The aim was to find the thickness of a film with (100) faces at which the density of states near the Fermi level of ZrVSi (P4/nmm) came to 1.34 states/eV per atom, within 0.02 states/eV per atom. The runs used PBE in VASP. Only a fixed set of settings was available for the simulations: 3.7, 5.5, 7.4 and 9.2 Å.

The search began at 9.2 Å, which gave 0.87 states/eV per atom.

An extreme setting opened the search and produced a value below the target. The next step therefore went the only way left, to 5.5 Å, where the result was 1.09 states/eV per atom.

Since the last step had not gone far enough, a run at 3.7 Å followed. It gave 1.34 states/eV per atom.

That was close enough to 1.34 states/eV per atom, and the search ended after three runs.